## Finding the share of As replaced by P that gives Al2Ga2InAs5 (Cm) the wanted lattice parameter c

This search looks for the share of As replaced by P that gives Al2Ga2InAs5 (Cm) a lattice parameter c of 9.6920 Å, within 0.0200 Å. All runs use PBE in VASP 6.6.1. Runs can only be done at the following settings: 0, 20, 60, 80 and 100 %.

The first result, at 20 %, is 10.0079 Å.

The value is too high, but one run does not show the direction. We try 80 % next and get 9.7647 Å.

Drawing a straight line through the last two results puts the target near 98 %. We run the closest setting, 100 %, and get 9.6917 Å.

This falls inside the tolerance, so the search is finished.

All runs mentioned so far are listed below in the order they were carried out.

| share replaced (%) | c (Å) |
|---|---|
| 20 | 10.0079 |
| 80 | 9.7647 |
| 100 | 9.6917 |